Adjusting biaxial strain in the (010) plane to reach a chosen volume per atom in AlNiCu2 (P2/m)

This workflow looks for the biaxial strain in the (010) plane that brings the volume per atom of AlNiCu2 (P2/m) to 11.42 Å³, allowing a deviation of 0.02 Å³, and answers the question with LDA calculations in CP2K. Runs are possible only at the following settings: 0, +1.2, +2.4 and +3.6 %.

Starting at 0 %, the workflow obtains 11.30 Å³. The value obtained so far is too low. Because stretching a crystal usually gives it more volume, the search moves to +1.2 %, which gives 11.42 Å³. With this, the target of 11.42 Å³ is met within the tolerance, and no further runs are needed.